Runs with LDA in CP2K are to find the strain along [110] under uniaxial stress at which the uniaxial stress of BiVO4 (I4_1/amd) is -0.33 GPa, within 0.06 GPa. Runs are possible only at -2.4, -1.2, +1.2 and +2.4 %.

Beginning at -2.4 %: -0.62 GPa. The result so far is too low, and more stretching needs more tensile stress. -1.2 % is therefore next and gives -0.31 GPa. The target of -0.33 GPa is met within tolerance, so the search stops here.